Task: determine the biaxial strain in the (0001) plane for which the mean nearest-neighbour distance of KMgNiIO6 (P312) equals 2.034 Å to within 0.001 Å, using r2SCAN calculations in VASP 6.6.1. Restrict the search to 0, +1.2, +2.4 and +3.6 %, since these are the only settings at which runs can be carried out.

We start at 0 % and obtain 2.024 Å. The value so far is too low. Since stretching a crystal usually moves its atoms apart, the next setting to try is +1.2 %, which gives 2.034 Å. The result agrees with the target of 2.034 Å within the tolerance, so no further runs are needed.